# Finding a target formation energy among crystals that contain lanthanum

Among 12 crystals that contain lanthanum, we look for one that reaches a formation energy of −0.39 eV/atom, within 0.08 eV/atom, calculating each candidate with WC in GPAW 26.7.0. Earlier calculations give the volume per atom of each candidate, as the following table lists.

```
candidate,volume per atom (Å³)
LaAu3 (Fm-3m),21.718
LaRhPb3 (I4mm),27.007
LaAl6 (Pm-3m),31.390
LaAu2Ge2 (I4/mmm),20.607
LaYGa2O6 (R32),11.540
LaGa6 (Pm-3m),28.810
LaCo2Ge2 (I4/mmm),16.700
LaRhGe3 (I4mm),19.543
LaH2F (P6/mmm),17.168
LaAlGa (P-6m2),23.976
LaN (rock salt),18.145
LaZnAl (P-6m2),23.001
```

To choose among the candidates, the search uses what earlier results show for crystals that contain lanthanum, namely that a larger volume per atom mostly comes with a higher formation energy. A first calculation for LaAlGa yields −0.59 eV/atom. The result lies below the target. We therefore turn to LaRhPb3, whose volume per atom of 27.007 Å³ is larger, and obtain −0.37 eV/atom. That matches the target of −0.39 eV/atom, and the search stops after two runs.